## Looking among crystals of space group I-43d for a set band gap

The search covers 10 crystals of space group I-43d, looking for a band gap of 4.08 eV give or take 0.20 eV. Each candidate is calculated in turn, with PBE in VASP. Each candidate has a known mean nearest-neighbour distance from earlier calculations. They are as follows.

| candidate | mean nearest-neighbour distance (Å) |
|---|---|
| Si3P4 | 2.28 |
| Ga | 2.85 |
| Si3Sb4 | 2.65 |
| Sn3N4 | 2.08 |
| Zr3N4 | 2.08 |
| Si3As4 | 2.42 |
| Si3Sb4O12 | 1.73 |
| In4Si3O12 | 1.76 |
| Si3N4 | 1.76 |
| La4Sb3 | 3.23 |

In earlier results for crystals of space group I-43d, the band gap was mostly smaller where the mean nearest-neighbour distance was larger. This rule, limited to crystals of space group I-43d, informs the selection.

1. The search starts with La4Sb3, whose band gap comes out at 0.00 eV.
2. Since the value is too low, Sn3N4 is chosen for its smaller mean nearest-neighbour distance of 2.08 Å. Its result is 0.24 eV.
3. That is too low, so next comes a crystal with a smaller mean nearest-neighbour distance: Si3Sb4O12, at 1.73 Å. It gives 3.96 eV.

This is the crystal that was looked for, so the search ends here.